Which share of P replaced by As gives InP (zinc blende) a volume per atom of 25.40 Å³, to within 0.10 Å³? This is determined by calculations with PET-OMAD-S in UPET. No settings other than 0, 25, 50, 75 and 100 % can be run.

At 100 %, the result is 28.27 Å³. Too high at the extreme setting, so the next run moves inward. At 75 % the result is 27.52 Å³. A straight line through the last two runs reaches the target at about 4 %. The nearest available setting is 0 %, which gives 25.42 Å³. This matches the target within tolerance. Three runs in total.

The runs are summarized below in the order in which they were performed.

| share replaced (%) | volume per atom (Å³) |
|---|---|
| 100 | 28.27 |
| 75 | 27.52 |
| 0 | 25.42 |